Using PBEsol in the unnamed code, the substitution energy of 12 phosphorus-doped crystals is calculated one candidate at a time until one lies within 0.200 eV of 1.547 eV.

Values of the change in volume per atom for all candidates were available from earlier calculations and are collected below.

```
candidate   crystal structure                     defect  change in volume (%)
Li2MnO3                  C2/m  P-doped, cell of 36 atoms                  4.78
Y3BiO3                   C2/m  P-doped, cell of 28 atoms                  3.82
ThSiS                  I4/mmm  P-doped, cell of 30 atoms                  0.35
ZrHf2Ta3N6               P3m1  P-doped, cell of 48 atoms                  2.16
Bi2Se                   P-3m1  P-doped, cell of 36 atoms                 -1.31
OsS2                     Pa-3  P-doped, cell of 48 atoms                  0.27
Sr3V2O8                  R-3m  P-doped, cell of 52 atoms                  3.78
SrRu2O6                 P-31m  P-doped, cell of 27 atoms                  0.54
Zn2GaAgSe4              I-42m  P-doped, cell of 32 atoms                 -0.92
BaWO4                  I4_1/a  P-doped, cell of 24 atoms                  4.40
GeNi2O4                spinel  P-doped, cell of 56 atoms                  2.05
InAs                rock salt  P-doped, cell of 32 atoms                 -0.62
```

The choice is guided by earlier results for phosphorus-doped crystals, in which a larger change in volume per atom mostly coincides with a higher substitution energy.

For the first candidate, P-doped BaWO4, the substitution energy comes out as 6.054 eV. The value is too high, so we turn to P-doped OsS2, whose change in volume per atom is smaller at 0.27 %. Its result is 0.756 eV. A linear estimate from the last two results places the target near a change in volume per atom of 0.89 %. The closest remaining candidate is P-doped SrRu2O6, at 0.54 %, with 2.168 eV. This is too high, so a crystal with a smaller change in volume per atom is next: P-doped ThSiS, with a change in volume per atom of 0.35 %. It gives 1.596 eV. The crystal matches the target value 1.547 eV within the tolerance, which ends the search.